### Finding the shear strain between [110] and [001] that gives Si2C3 (I-4m2) the wanted band gap

Goal: find the shear strain between [110] and [001] at which the band gap of Si2C3 (I-4m2) is 1.503 eV, give or take 0.004 eV. The calculations are done with r2SCAN+D3(BJ) in VASP. We relaxed the structures with PBE first and then ran the calculations on them. Only a fixed set of settings is available for runs, namely 0, +1.8, +3.6 and +5.4 %.

We start at +3.6 % and get 1.450 eV. That falls short of the target. To see which way to go we need a second run, at +1.8 %, and it gives 1.494 eV. We are closer but not yet there, so the next run goes further, to 0 %. It gives 1.504 eV. That lands within the tolerance, so we are done after three runs. An interpolation between the runs puts exactly 1.503 eV at roughly +0.18 %.